Using LAMMPS and rigid-ion Morse, we search for the strain along [100] under uniaxial stress at which MgZn5O6 (P-4m2) reaches a uniaxial stress of −0.782 GPa within 0.100 GPa. Calculations are available only at the following settings: -1.5, -0.75, +0.75 and +1.5 %.

Starting at −1.5 %, the calculation yields −1.579 GPa.

So far the result is too low. We know that more stretching needs more tensile stress. Following that, the next run uses +0.75 % and yields 0.708 GPa.

Next, a straight line through the two latest points suggests about −0.72 %. The nearest available choice, −0.75 %, yields −0.757 GPa.

With this result inside the tolerance, the search ends after three runs.

Below, the runs just described are set out in the order they were performed.

| strain (%) | uniaxial stress (GPa) |
|---|---|
| −1.5 | −1.579 |
| 0.75 | 0.708 |
| −0.75 | −0.757 |